Which of 10 crystals of space group P4/mmm that contain sulfur has a transverse speed of sound of 1.9 km/s, within 0.1 km/s? I calculate the transverse speed of sound with PET-OMat-S in UPET, one candidate at a time.

I do not need to calculate the mean atomic mass. It is known for all candidates and listed here.

| candidate | mean atomic mass (u) |
|---|---|
| MgSnS2 | 51.78 |
| Sn4Te2SeS | 105.13 |
| Ge2TeS | 76.23 |
| BePbS2 | 70.08 |
| CsLaSn2S6 | 70.16 |
| KLaSn2S6 | 60.78 |
| Pb2TeS | 143.51 |
| Hg3SnTe2S2 | 129.97 |
| Sn2TeS | 99.27 |
| GeSnTeS | 87.75 |

Among crystals of space group P4/mmm that contain sulfur, a higher mean atomic mass mostly goes with a lower transverse speed of sound, as earlier results show. This tells me which candidate to try.

I begin the search with MgSnS2 and obtain a transverse speed of sound of 2.9 km/s.

That is too high, so I turn to a crystal with a higher mean atomic mass: Hg3SnTe2S2, whose mean atomic mass is 129.97 u. It gives 1.4 km/s.

A linear estimate based on the last two results points to a mean atomic mass of about 103.91 u. With 105.13 u, Sn4Te2SeS is the closest candidate left. It gives 1.9 km/s.

With this crystal I have found the one with 1.9 km/s, after three runs in all.